**Which of the crystals of three elements has the wanted effective hole mass**

We want to find, among 14 crystals of three elements, a crystal whose effective hole mass is 1.469 mₑ, allowing 0.070 mₑ. The effective hole mass is calculated for one candidate after another with LAK in VASP 6.6.1. For the structures themselves we relied on a previous relaxation with PBE.

For each candidate the band gap is known from earlier calculations, and the values are as follows.

| candidate | band gap (eV) |
|---|---|
| Sc2AlN3 (Immm) | 1.168 |
| Na3BrCl2 (P-6m2) | 4.598 |
| Si3Sn2C5 (P3m1) | 1.675 |
| Ga4InN5 (R3m) | 1.200 |
| Al2Ga3N5 (I-4m2) | 3.162 |
| V3Sb3N8 (Pm) | 0.915 |
| Ga7As2P5 (R3m) | 1.882 |
| TiC2O6 (C222) | 3.103 |
| LuAlN2 (I4_1/amd) | 2.095 |
| Ca2PbF6 (P-3m1) | 5.175 |
| KAuBr2 (P-3m1) | 1.482 |
| ScInN2 (R-3m) | 2.514 |
| Mg2Zn3Se5 (R3m) | 2.446 |
| Sr3Hf2O7 (I4/mmm) | 4.434 |

In earlier results for crystals of three elements, the band gap and the effective hole mass mostly rise together: a larger band gap tends to come with a larger effective hole mass. This informs which candidate we take.

1. The first candidate is KAuBr2, and its effective hole mass comes out as 1.149 mₑ.
2. That is too low, so we turn to a crystal with a larger band gap: Ga7As2P5, whose band gap is 1.882 eV. It gives 0.230 mₑ.
3. With Ga7As2P5, the value went the wrong way despite the rule of thumb. Evidently the band gap is not the only factor, and the search goes on. Since the value is too low, we pick a candidate with a larger band gap. That is Al2Ga3N5, at 3.162 eV, which yields 0.611 mₑ.
4. We are below the target, so we move to a larger band gap and take Sr3Hf2O7 (4.434 eV). The result is 1.436 mₑ.

This crystal satisfies the requirement, and we can stop after four runs.